### Adjusting biaxial strain in its plane to bring ZrSnS4 (single layer) to a target minimum direct gap

I search for the biaxial strain in its plane that gives ZrSnS4 (single layer) a minimum direct gap of 0.81 eV (tolerance 0.01 eV), calculating with PBE in Quantum ESPRESSO. The settings available to me are -1, -0.5, 0, +0.5 and +1 %, and no others.

The first setting I try is +1 %. Result: 0.78 eV. With the first run at an end of the range and its value too low, only settings on one side remain. I tried +0.5 % and got 0.80 eV. That is inside the tolerance, and I need no further runs.